### Screening crystals that contain indium for a set maximum zone-centre phonon frequency without LO shift

Candidate by candidate, PBEsol calculations in VASP test 12 crystals that contain indium for a maximum zone-centre phonon frequency without LO shift within 20.00 cm⁻¹ of 355.03 cm⁻¹. Earlier work has calculated the bulk modulus for all candidates. The table lists them.

<table>
<tr><th>candidate</th><th>bulk modulus (GPa)</th></tr>
<tr><td>GaIn4P5 (Imm2)</td><td>69.40</td></tr>
<tr><td>GaInBi2 (P3m1)</td><td>38.39</td></tr>
<tr><td>In3SbP2 (Imm2)</td><td>56.77</td></tr>
<tr><td>AlInO3 (R-3)</td><td>198.59</td></tr>
<tr><td>Ga5InAs6 (P31m)</td><td>67.04</td></tr>
<tr><td>LiInC (half-Heusler)</td><td>100.79</td></tr>
<tr><td>ScAlIn2N4 (Pm)</td><td>150.51</td></tr>
<tr><td>YInO3 (R32)</td><td>156.60</td></tr>
<tr><td>Y3Sc2InN6 (P2/m)</td><td>181.90</td></tr>
<tr><td>GaIn2Sb3 (P3m1)</td><td>45.10</td></tr>
<tr><td>Sc2Al3InN6 (P-3m1)</td><td>226.72</td></tr>
<tr><td>InBN2 (P-4m2)</td><td>219.31</td></tr>
</table>

Earlier data on crystals that contain indium suggest that the bulk modulus and the maximum zone-centre phonon frequency without LO shift rise together: a higher bulk modulus mostly comes with a higher maximum zone-centre phonon frequency without LO shift. The choice of candidates follows this. For AlInO3, the first candidate, the calculation returns 667.49 cm⁻¹. That is too high, so we pick a crystal with a lower bulk modulus: GaIn4P5, with 69.40 GPa. It gives 349.57 cm⁻¹. The result meets the target of 355.03 cm⁻¹, so this crystal is the answer.